The task is to find, among 11 crystals that contain tantalum, a crystal whose effective hole mass is 2.1 mₑ to within 0.1 mₑ. Candidates are computed one by one with PBEsol in VASP. For reference, the table below lists the minimum direct gap of every candidate, taken from earlier calculations.

```
candidate      structure  minimum direct gap (eV)
TaNbSe5             Pmm2                      0.7
NaLiTaNbS6            R3                      0.8
KTaO3               Pnma                      1.7
TaInN2O             C2/m                      0.7
ScTaPb2O6           Amm2                      2.7
TaCoSn      half-Heusler                      1.5
LaTaPb2O6          Fm-3m                      1.6
TaNbGeO6          P4_2nm                      0.8
TaNbN2              Imm2                      0.6
ScTaO4              Cmmm                      2.5
Li2TaBiO6             R3                      1.8
```

In earlier results for crystals that contain tantalum, candidates with a larger minimum direct gap have mostly had a larger effective hole mass, which points the search in a useful direction.

For the first candidate, TaCoSn, the calculation gives 1.2 mₑ.

Too low. The next candidate, ScTaO4, has a larger minimum direct gap (2.5 eV) and gives 2.1 mₑ.

That matches 2.1 mₑ within the tolerance, so this crystal is the one sought, found after two runs.